Finding the strain along [100] under uniaxial stress that gives B2PN (Amm2) the wanted density

For B2PN (Amm2), we search for the strain along [100] under uniaxial stress that gives a density of 2.648 g/cm³, with a tolerance of 0.004 g/cm³. The calculations use r2SCAN+rVV10 in VASP. You can pick from -4.5, -3, -1.5 and 0 %, and no other settings are possible for the runs.

Our starting point is 0 %, with a result of 2.620 g/cm³.

It helps to remember that stretching a crystal usually lowers its density. Our value is too low, so −1.5 % is the next setting on the right side, and it gives 2.646 g/cm³. That falls within the tolerance, so the search is finished.